Screening of crystals that contain manganese for a chosen maximum atomic spin moment

This search looks through 11 crystals that contain manganese for a maximum atomic spin moment of 3.7 μB, within 0.1 μB. I ran revPBE calculations in GPAW 26.7.0 for one candidate after another. Structural relaxation was done separately, with PBE, before these runs. The density of states near the Fermi level of each candidate is known from earlier calculations and is listed below.

| candidate | structure | DOS within 0.2 eV of the Fermi level (states/eV per atom) |
|---|---|---|
| Mn6GePb | P4/mmm | 0.95 |
| Mn6GaPbC2 | P4/mmm | 0.76 |
| MnFe3B4 | Pm | 0.60 |
| MnAlAu2 | Heusler | 0.40 |
| Ba2TaMnO6 | P4/mmm | 0.07 |
| Mn6GeSn | P4/mmm | 1.05 |
| Mn2NiAuSb2 | R3m | 0.23 |
| Ti2MnOs | Heusler | 0.65 |
| Li4MnCuO4 | P2/m | 0.46 |
| Mn3AlC | Pm-3m | 0.74 |
| MnCrP2 | P-3m1 | 0.61 |

To choose among the candidates, I rely on earlier results for crystals that contain manganese, which show that those with a higher density of states near the Fermi level mostly have a smaller maximum atomic spin moment. I started with Mn3AlC and obtained 1.3 μB. Since the value falls short of the target, I took Mn2NiAuSb2, whose density of states near the Fermi level is lower at 0.23 states/eV per atom. The result was 4.0 μB. A straight line through the last two results puts the target at a density of states near the Fermi level of about 0.29 states/eV per atom. Of the remaining candidates, MnAlAu2 comes nearest (0.40 states/eV per atom), and it gave 3.7 μB. This is the crystal the search was meant to find, and no further candidates need checking.